Our task is to find the pressure for which the lattice parameter a of MgSnSeS (P-6m2) comes to 3.974 Å, allowing a deviation of 0.008 Å. The calculations are done with rev-vdW-DF2 in VASP 6.6.1. Only a fixed set of settings is available for the runs, namely 0, 1.5, 3, 4.5 and 6 GPa.

At 0 GPa, the starting point, the calculation yields 4.054 Å.

The result so far is too high. Since pressure usually shortens the lattice parameters, the next setting should lie on the side that corrects this, so we ran 3 GPa, which gave 3.976 Å. This result meets the target within the tolerance, so we stopped the search at this point.